The biaxial strain in the (001) plane at which the mean nearest-neighbour distance of SnPbO2 (P4mm) equals 2.261 Å within 0.002 Å is sought. Calculations are carried out with r2SCAN+rVV10 in VASP 6.6.1. Calculations can be performed only at 0, +1.2, +2.4 and +3.6 %.

The search is started at 0 %, where 2.225 Å is found.

The value obtained so far is too low. Since stretching a crystal usually moves its atoms apart, the next run is made with +1.2 %, which gives 2.237 Å.

A straight line through the last two runs reaches the target at about +3.6 %. The nearest available setting, +3.6 %, is used next and gives 2.261 Å.

The search therefore ends, the target of 2.261 Å having been reached within the tolerance after three runs.